**Which biaxial strain in the (100) plane gives YTaBr7Cl (P1) the wanted strain normal to the plane**

Finding the biaxial strain in the (100) plane at which the strain normal to the plane of YTaBr7Cl (P1) is 4.42 %, within 0.30 %, took several PBE+D3(BJ) calculations in GPAW, which I describe below. Runs are possible only at -2.4, -1.2, +1.2 and +2.4 %, so that is the set of settings to choose from.

The first setting was −1.2 %, with a result of 2.74 %. Since the value was too low and a crystal that is stretched in a plane usually gets thinner across it, the sensible next step was −2.4 %. It gave 4.34 %. Since this lies within the tolerance, the search was complete after two runs.